**Which of the crystals of space group R3m has the wanted shear modulus?**

This search covers 14 crystals of space group R3m. The target is a shear modulus of 128.3 GPa, within 4.0 GPa. We run PBE in the unnamed plane-wave code for one candidate at a time.

Earlier calculations provide one more number per candidate, the volume per atom. See the table.

```
candidate,volume per atom (Å³)
GaAlP2,20.9
V2MnCoP2,12.9
Al2Ga2AsP3,21.5
GeSnTeSe,28.4
BaCaNCl,23.4
SiGe4SnN8,10.5
Sn4Se3S5,25.9
AlIn3As2P2,26.4
Be3CdTe2S2,21.4
Mg4TeSe3,28.7
GaAlSb2,30.1
BaSrCa2N2Cl2,22.3
GaAlAs2,23.6
AlGaIn5N7,14.7
```

For crystals of space group R3m, earlier results show that a larger volume per atom mostly goes with a lower shear modulus. We use this to pick the next candidate.

First we calculate AlGaIn5N7. Its shear modulus is 59.2 GPa. The result is too low. Next comes a crystal with a smaller volume per atom. We take SiGe4SnN8 (10.5 Å³) and get 152.8 GPa. A straight line through the last two results puts the target at a volume per atom of about 11.6 Å³. Of the crystals left, V2MnCoP2 comes nearest, with 12.9 Å³. It gives 101.9 GPa. The target was 128.3 GPa. Based on the results and the rule behind the search, the volume per atom of the wanted crystal should lie between 10.5 Å³ and 12.9 Å³. No candidate left to try has a volume per atom there. The nearest value came from SiGe4SnN8: 152.8 GPa.